Among 13 crystals of three elements, an effective electron mass of 1.12 mₑ (tolerance 0.01 mₑ) is sought. Each candidate is calculated in turn with LDA using SIESTA. Earlier calculations give the band gap of each candidate:

```
candidate         structure  band gap (eV)
MgGeO3                 C2/c           2.52
CdPbTe2                P3m1           0.61
Al6SbAs5               P3m1           0.55
GaIn5P6                P3m1           0.45
AlIn3N4                P3m1           0.42
CdSnO3                  R-3           0.99
K2SiO3                 Cmcm           4.62
Cu2AuI3                P3m1           0.65
GaAlN2                   Cm           3.24
Ca4Cl5F3              P-43m           5.03
Rb2PdC2               P-3m1           1.61
BaLiH3     cubic perovskite           2.01
Cd4TeS3                  Cm           0.42
```

Among crystals of three elements, a larger band gap mostly goes with a larger effective electron mass, according to earlier results. The search uses this.

Run 1 is GaAlN2. Its effective electron mass is 0.26 mₑ.

Since the value is below the target, a candidate with a larger band gap follows: Ca4Cl5F3, at 5.03 eV. Result: 1.12 mₑ.

It matches the target of 1.12 mₑ. Search complete after two runs.